## Using the biaxial strain in the (001) plane to bring the in-plane stress of KLaTi2O6 (Amm2) to a chosen value

What we set out to find was the biaxial strain in the (001) plane that brought the in-plane stress of KLaTi2O6 (Amm2) to 7.49 GPa within 0.80 GPa, using PBEsol+U calculations in VASP 6.6.1. Only the settings -2, -1, +1 and +2 % are admissible for the calculations.

We opened with a run at +1 %. It returned 3.66 GPa. At this point the value was too low. We knew that more stretching needs more tensile stress, so we moved to +2 %, which gave 7.03 GPa. That was within the tolerance, so we stopped there.